Among 13 films that contain silicon, we look for one that reaches a work function of 3.57 eV, within 0.05 eV, calculating each candidate with PBE in the unnamed code. Earlier calculations give the mean nearest-neighbour distance of each candidate, as the following table lists.

```
candidate	crystal structure	film	mean nearest-neighbour distance (Å)
TaW2MoSi8(100)	–	9 Å, Ta at the surface	2.561
TaWSi2Ge2(100)	C2/m	8.2 Å	2.609
NiPdSi(10-10)	P-62m	21.3 Å	2.365
BaSi2(11-20)	CdI2 type	8.2 Å	2.762
NbSiC2(11-20)	P3m1	6.4 Å	1.902
Si4Ge4SnC(100)	Imm2	5.7 Å	2.264
MnAlNiSi(110)	F-43m	8.0 Å	2.408
Fe3Si(110)	Fm-3m	5.9 Å	2.410
NiPdSiGe(100)	Pmn2_1	6.7 Å	2.335
TiSi(010)	Cmmm	12.6 Å	2.642
YNbBe2Si2(11-20)	P-3m1	7.5 Å	2.368
LaZnNiSi(100)	Cmmm	10.4 Å	2.551
Ta3SiGe5(001)	C2	20.3 Å	2.614
```

Among films that contain silicon, a larger mean nearest-neighbour distance mostly goes with a smaller work function, as earlier results show. The search uses this to choose its candidates.

For Fe3Si(110), the first candidate, the calculated work function is 4.77 eV. The result lies above the target. We therefore turn to BaSi2(11-20), whose mean nearest-neighbour distance of 2.762 Å is larger, and obtain 3.07 eV. A linear estimate gives a mean nearest-neighbour distance of about 2.658 Å. TiSi(010) comes nearest among the remaining candidates, with 2.642 Å, and its result is 3.58 eV. So the search ends here, with the crystal it looks for.